**Determination of the biaxial strain in the (0001) plane at which Co9Rh2Ir (P-62m) attains a given density**

The density of Co9Rh2Ir (P-62m) is to be brought to 10.39 g/cm³, with a tolerance of 0.02 g/cm³, by varying the biaxial strain in the (0001) plane. All values are obtained from PBE calculations in Quantum ESPRESSO. It is assumed that runs are possible at 0, +0.75, +1.5 and +2.25 % and at no other settings.

The search is begun at 0 %, where 10.70 g/cm³ is found.

It is known that stretching a crystal usually lowers its density. With the current value too high, the setting is therefore moved to +1.5 %, and 10.49 g/cm³ is obtained.

If the last two points are joined by a straight line, the target is met at roughly +2.21 %. At +2.25 %, the nearest setting that can be used, the result is 10.38 g/cm³.

The required value, 10.39 g/cm³, is reproduced within the tolerance, and the search is concluded.